Among 12 crystals of three elements, I looked for an effective electron mass of 0.087 mₑ to within 0.020 mₑ, calculating one candidate at a time with PBEsol in VASP. The table below lists the band gap for every candidate, taken from earlier calculations.

```
candidate          band gap (eV)
Hf2Sb2O7 (Fd-3m)           2.156
Al2Cl3F3 (Fmmm)            2.194
SrBrCl (Cmmm)              4.761
GaIn2P3 (I-4m2)            0.764
BaBi2Cl8 (C2/m)            2.672
MgCd3Te4 (P-43m)           1.057
Sb3Se4Br (C2/m)            0.665
Si2CO6 (C2)                6.134
RuSO (Pmn2_1)              1.261
As2PN5 (Cm)                1.885
Cs2BrCl (Heusler)          4.788
Cs2PtC2 (P-3m1)            1.129
```

In earlier results for crystals of three elements, a larger band gap is mostly paired with a larger effective electron mass. I used that pattern to decide which candidate to try.

First up is As2PN5, with an effective electron mass of 0.327 mₑ.

The result is above the target, so I picked GaIn2P3, whose band gap is smaller at 0.764 eV. It gives 0.067 mₑ.

This is the crystal I was looking for, and the search ends after two runs.